The search covers 8 crystals of three elements, with the goal of a minimum direct gap of 1.388 eV within 0.100 eV. One candidate at a time is calculated with LDA, run in SIESTA 5.4.2. For each candidate, the mean nearest-neighbour distance has been computed before. The following table lists these values.

```json
[
  {"candidate": "Mg2PBr (R3m)", "mean nearest-neighbour distance (Å)": 2.490},
  {"candidate": "SrZrO3 (cubic perovskite)", "mean nearest-neighbour distance (Å)": 2.219},
  {"candidate": "AlAgO2 (P6_3/mmc)", "mean nearest-neighbour distance (Å)": 1.947},
  {"candidate": "Li8PtO6 (R-3)", "mean nearest-neighbour distance (Å)": 1.894},
  {"candidate": "ZnWO4 (P2/c)", "mean nearest-neighbour distance (Å)": 1.865},
  {"candidate": "Sr3P2O8 (R-3m)", "mean nearest-neighbour distance (Å)": 1.753},
  {"candidate": "Al4GaSb5 (Imm2)", "mean nearest-neighbour distance (Å)": 2.644},
  {"candidate": "GaInSe2 (P-6m2)", "mean nearest-neighbour distance (Å)": 2.533}
]
```

Among crystals of three elements, a larger mean nearest-neighbour distance has mostly gone together with a smaller minimum direct gap in earlier results, and the search uses this as a guide.

1. The search starts with GaInSe2. Its calculated minimum direct gap is 0.266 eV.
2. As the result falls short of the target, we turn to a crystal with a smaller mean nearest-neighbour distance, namely SrZrO3 (2.219 Å), which yields 3.512 eV.
3. Joining the last two results with a straight line points to a mean nearest-neighbour distance of about 2.424 Å. Among those still untried, Mg2PBr (2.490 Å) is nearest, and its result is 0.329 eV.

In total the search used three runs. By the results obtained and the rule that steered the choice of candidates, the crystal being sought should have a mean nearest-neighbour distance somewhere between 2.219 Å and 2.490 Å. Since none of the remaining candidates lies in this range, the search ends without finding one. Among the results, Mg2PBr came closest with 0.329 eV.